A worked search: the formation energy of crystals that contain niobium

In this example we had 11 crystals that contain niobium and wanted to find one with a formation energy of 0.57 eV/atom, within 0.10 eV/atom. We calculated the formation energy with PBE in VASP, one candidate at a time. Earlier calculations had given us the mean nearest-neighbour distance for each candidate. The table below lists them.

```
candidate           mean nearest-neighbour distance (Å)
Nb3Al2W3 (R32)                                   2.6171
Zr3NbSi4 (Pmmm)                                  2.6934
Ta2Nb2VMoN6 (P-6)                                2.0672
TiNb2Co8Mo (P-4m2)                               2.4825
TiNb2RuO8 (P2/m)                                 1.9791
HfTa2NbO8 (Imm2)                                 2.0280
NbSi7C8 (P3m1)                                   1.9106
YNb (CsCl type)                                  3.1237
NbMnSi (P-62m)                                   2.4600
K2TaNbS6 (Pmm2)                                  2.5253
LuNbO4 (P2/c)                                    1.9674
```

From earlier results we knew that, for crystals that contain niobium, the formation energy mostly rose with the mean nearest-neighbour distance. So when we needed a higher formation energy, we looked at candidates with a larger mean nearest-neighbour distance.

We began with NbMnSi and obtained a formation energy of -0.58 eV/atom.

The last value was too low, so we looked for a larger mean nearest-neighbour distance. With 2.6934 Å, Zr3NbSi4 fit, and it gave -0.49 eV/atom.

We were below the target. Following the rule of thumb, we tried YNb, whose mean nearest-neighbour distance of 3.1237 Å is larger. The result was 0.58 eV/atom.

Its result fell within the tolerance of the target, and we ended the search after three runs.